# Finding the share of Pt replaced by Ag that gives Pt (fcc) a target volume per atom

The target here is a volume per atom of 16.600 Å³ for Pt (fcc), accepted within 0.100 Å³. Runs at different values of the share of Pt replaced by Ag are calculated with PBE in VASP 6.6.1 until one meets it. No run can be made at settings other than 0, 25, 50, 75 and 100 %.

Starting at 75 %, the calculation returns 17.078 Å³. The value is too high. Since one run alone does not tell which direction lowers it, a second run follows at 100 %, giving 17.836 Å³. From the last two runs, a linear estimate puts the target at about 59 %. The run is made at 50 %, the nearest available setting, and gives 16.563 Å³. This value matches 16.600 Å³ within the tolerance, which ends the search.